### Screening crystals that contain indium for a target shear modulus

Using PET-OMat-S in UPET, we calculate the shear modulus of 15 crystals that contain indium one at a time until we find one at 35.93 GPa, within 1.00 GPa.

For each candidate, the formation energy is known from previous calculations, as listed below.

```
candidate       structure  formation energy (eV/atom)
AlGa3InAs4P            Cm                       -0.35
AlIn5P6              Pmm2                       -0.29
Al5InP6              P3m1                       -0.54
InCuPd2              P3m1                       -0.02
AlIn6As3P4            R3m                       -0.26
In3SbP2                Pm                       -0.15
AlIn2Sb2P           I-4m2                       -0.14
Sc4InN5            I4/mmm                       -1.50
Al3In2Sb3As2           Cm                       -0.21
Ga2In3P5              R3m                       -0.28
Ga2In2SbAs3           R3m                       -0.19
Al2GaIn3Sb3As3       P31m                       -0.15
In2NiAg              C2/m                       -0.05
GaInBi2              P3m1                        0.05
GaInSb2              C222                        0.02
```

We let earlier results guide the search. For crystals that contain indium, those with a higher formation energy have mostly shown a lower shear modulus. We started with GaInBi2, which gives 15.13 GPa. Since the value is too low, we picked Al3In2Sb3As2, which has a lower formation energy of -0.21 eV/atom. The result is 25.97 GPa. A straight line through the last two results puts the target at a formation energy of about -0.45 eV/atom. Of the remaining candidates, Al5InP6 (-0.54 eV/atom) comes nearest, and it gives 42.79 GPa. From a linear estimate through the last two points, the target corresponds to a formation energy near -0.41 eV/atom. The closest candidate left is AlGa3InAs4P, at -0.35 eV/atom, which yields 35.91 GPa. This is within the tolerance, so this crystal is the one sought.